Target: band gap of Cs2RbF3 (I4/mmm) equal to 5.237 eV, within 0.010 eV. The biaxial strain in the (110) plane needed is found from PBE calculations in the unnamed code. Only the settings -1.2, 0, +1.2 and +2.4 % are available for calculation.

Run 1, at 0 %: 5.206 eV.
The value is below the target. A second run at +1.2 % is made to find the direction and gives 5.110 eV.
Since the last step was in the wrong direction, the next run is at -1.2 %: 5.239 eV.
This meets the target: -1.2 %, with 5.239 eV, after three runs.
Interpolation between the runs puts the exact value of 5.237 eV at about -1.13 %.

A record of all runs, in chronological order, is given below.

| strain (%) | band gap (eV) |
|---|---|
| 0 | 5.206 |
| 1.2 | 5.110 |
| -1.2 | 5.239 |